### Selection of films with (11-20) faces by surface energy

Which of 12 films with (11-20) faces has a surface energy of 1.94 J/m², within 0.06 J/m²? The surface energy is calculated for one candidate at a time with SevenNet-0+D3(BJ) in SevenNet 0.13.0.

The table lists the mean nearest-neighbour distance of each candidate as obtained in earlier calculations.

```
candidate,crystal structure,film,mean nearest-neighbour distance (Å)
AlGaO3(11-20),R3c,4.9 Å,1.84
ScAlInN3(11-20),P3m1,6.2 Å,2.00
CdZnS2(11-20),P3m1,7.9 Å,2.35
HgCdSe2(11-20),P3m1,8.8 Å,2.62
LiBiO3(11-20),R-3c,8.2 Å,1.97
Ga5As3P2(11-20),R3m,7.9 Å,2.38
ScAl3N4(11-20),P3m1,6.4 Å,1.86
ZnGaTlO4(11-20),R3m,6.8 Å,1.97
Ga2CuAgO4(11-20),P-6m2,4.5 Å,1.88
MgZnO2(11-20),P3m1,8.2 Å,1.94
SiC(11-20),R3m,6.2 Å,1.72
Al2O3(11-20),R-3,7.2 Å,1.81
```

For films with (11-20) faces, earlier results indicate that the surface energy mostly falls as the mean nearest-neighbour distance rises: a larger mean nearest-neighbour distance usually means a lower surface energy. This informs the selection. Calculation begins with AlGaO3(11-20), whose surface energy is 1.77 J/m². Since the value is too low, Al2O3(11-20) follows, with its smaller mean nearest-neighbour distance of 1.81 Å. The result is 1.97 J/m². This crystal meets the criterion, and the search concludes after two runs.